We want the strain normal to the plane of NbVCN (P3m1) to come to -2.01 %, give or take 0.20 %, by changing the biaxial strain in the (0001) plane. Each run is a calculation with PET-OMat-S in UPET. Only the following settings are available for runs: -3, -1.5, +1.5 and +3 %.

At -1.5 %, the starting point, the result is 1.01 %. Our current result is too high. We know that a crystal that is stretched in a plane usually gets thinner across it, and this tells us to move to +1.5 %. There the value is -0.98 %. From a straight line through the last two points we estimate +3.1 %. The closest setting available is +3 %, giving -1.91 %. We have reached the target of -2.01 % within the tolerance, which ends the search.